This section determines, by calculation with PBE+D3(BJ) in CP2K, the biaxial strain in the (0001) plane that gives Hg2SeS (P3m1) a density of 7.43 g/cm³ to within 0.02 g/cm³. At settings other than -2.4, -1.2, 0, +1.2 and +2.4 %, no runs could be done.

The first run, at -2.4 %, gives 7.81 g/cm³. The current result is too high, and stretching a crystal usually lowers its density. This fixes the side on which the next setting is chosen. At 0 % the calculation gives 7.60 g/cm³. A straight line through the last two runs reaches the target at about +1.9 %. The nearest available setting is +2.4 %, which gives 7.42 g/cm³. This lies within the tolerance, and the search ends after three runs.